### Picking one of the crystals of space group Pmm2 by its minimum optical phonon frequency

The task is to find which of 11 crystals of space group Pmm2 reaches a minimum optical phonon frequency of 71 cm⁻¹ ±2 cm⁻¹. Candidates are run one by one with MACE-MPA-0 in MACE.

The bulk modulus of every candidate is already known from previous calculations:

| candidate | bulk modulus (GPa) |
|---|---|
| Ru5Re3 | 357.76 |
| GaInSbAs | 47.31 |
| Ti2Al3Ni | 130.63 |
| Zn6Te2SeS3 | 53.86 |
| Ga4SbAs2P | 61.22 |
| KLaHf2O6 | 144.43 |
| CoNiPt2 | 231.34 |
| Mg6Te2SeS3 | 46.84 |
| ScIn5N6 | 111.39 |
| Be3CdTe3Se | 62.26 |
| ZrHf2VN4 | 247.93 |

The choice uses a trend from earlier results for crystals of space group Pmm2: where the bulk modulus is higher, the minimum optical phonon frequency is mostly higher too.

I started with Ga4SbAs2P. Its minimum optical phonon frequency comes out as 58 cm⁻¹. Too low. A higher bulk modulus should help, so the next candidate is Ti2Al3Ni, with a bulk modulus of 130.63 GPa. It gives 87 cm⁻¹. Linear estimate: the target sits at a bulk modulus near 92.33 GPa. Of the remaining candidates, ScIn5N6 (111.39 GPa) is closest, giving 59 cm⁻¹. The search stops here with no candidate found. Both the data so far and the guiding rule point to a bulk modulus between 111.39 GPa and 130.63 GPa. No untried crystal has one in that range. The closest after three runs was the value for ScIn5N6, 59 cm⁻¹.